### Which of the crystals of space group P-6m2 that contain oxygen reaches the wanted density

Out of 9 crystals of space group P-6m2 that contain oxygen, one with a density of 3.8 g/cm³ is sought, within 0.1 g/cm³. Each candidate is calculated in turn with CHGNet 0.3.0 in the chgnet package. The mean atomic mass of every candidate is known beforehand:

```
candidate  mean atomic mass (u)
Ni3GeS4O                     44
Ti3GeS4O                     40
MgZnO2                       30
Mg5ZnO6                      24
ZnCd5O6                      60
MnIn2FeO6                    44
KCaCO3F                      23
In2CuSnO6                    51
Ca5ZnO6                      30
```

The search relies on a trend seen in earlier results for crystals of space group P-6m2 that contain oxygen. Those with a higher mean atomic mass mostly have a higher density.

For a start, MnIn2FeO6 is taken. Its density is 5.9 g/cm³. Since the value is too high, Mg5ZnO6 is chosen next for its lower mean atomic mass, 24 u. It gives 3.4 g/cm³. Since the value is too low, Ca5ZnO6 is chosen next for its higher mean atomic mass, 30 u. It gives 3.1 g/cm³. The rule of thumb fails for Ca5ZnO6, whose result moved away from the target. The mean atomic mass is only part of the picture. The search goes on. Since the value is too low, Ti3GeS4O is chosen next for its higher mean atomic mass, 40 u. It gives 3.8 g/cm³. That settles it: this is the crystal that was looked for.